**Matching a wanted Debye temperature among crystals that contain osmium**

This section looks for one among 10 crystals that contain osmium with a Debye temperature of 499 K, within 9 K. Candidates are calculated one at a time with PET-OMat-S in UPET.

Earlier calculations give the mean nearest-neighbour distance for every candidate. They are listed below.

```
candidate,mean nearest-neighbour distance (Å)
RuOsP4 (P2_1/c),2.293
OsP2 (Pnnm),2.297
In12FeOs3 (Amm2),2.675
Ru3OsAs8 (C2/m),2.468
CoOs5 (R32),2.663
LiAgOs2O6 (R32),2.004
ZrMnOsW (I-4m2),2.729
Ta2OsW (Heusler),2.782
Y4MgScOs2 (R-3m),3.047
CsOs2S6 (Fd-3m),2.489
```

The choice is guided by earlier results. For crystals that contain osmium, those with a larger mean nearest-neighbour distance mostly show a lower Debye temperature. First, ZrMnOsW is calculated. The result is 292 K. This lies below the target. A crystal with a smaller mean nearest-neighbour distance is tried next: RuOsP4, at 2.293 Å. The result is 551 K. By a linear estimate, the target needs a mean nearest-neighbour distance of about 2.381 Å. Among the remaining crystals, OsP2 is closest (2.297 Å). It gives 497 K. The value is close enough to 499 K. This crystal is therefore the answer.